Among 11 films that contain cadmium, I looked for one with an ionisation energy of 7.54 eV to within 0.10 eV. The calculations were done with LDA in GPAW, one candidate at a time. Before these calculations, the structures had been relaxed with r2SCAN.

Earlier calculations give the band gap for every candidate, as follows:

| candidate | crystal structure | film | band gap (eV) |
|---|---|---|---|
| CdPbSeS(10-10) | P6_3mc | 10.7 Å | 1.3 |
| CdZnS2(11-20) | P3m1 | 7.9 Å | 2.0 |
| MgCd2Te2Se(11-20) | P3m1 | 4.5 Å | 2.2 |
| CdSeO4(100) | Pmn2_1 | 13.1 Å | 2.0 |
| ZnCdTe2(11-20) | P3m1 | 6.6 Å | 1.8 |
| CdHgS2(100) | Pca2_1 | 3.6 Å | 1.4 |
| CdCl2(001) | Pnnm | 5.8 Å | 2.3 |
| CdPbTeS(11-20) | R3m | 8.4 Å | 1.1 |
| Cd2PCl(11-20) | P3m1 | 4.3 Å | 1.7 |
| Cd2TeSe(100) | P4/nmm | 8.3 Å | 0.9 |
| Cd2HgTeS2(11-20) | P3m1 | 8.6 Å | 1.1 |

For films that contain cadmium, earlier results suggest that the band gap and the ionisation energy mostly rise together: a larger band gap tends to mean a higher ionisation energy. I chose the candidates with this in mind.

Starting with Cd2PCl(11-20), the result was 5.89 eV. Too low, so the search moved to a larger band gap. The next candidate, CdCl2(001) with 2.3 eV, gave 7.51 eV. Since that is close enough to 7.54 eV, this crystal is the one the search was meant to find, and the search ends after two runs.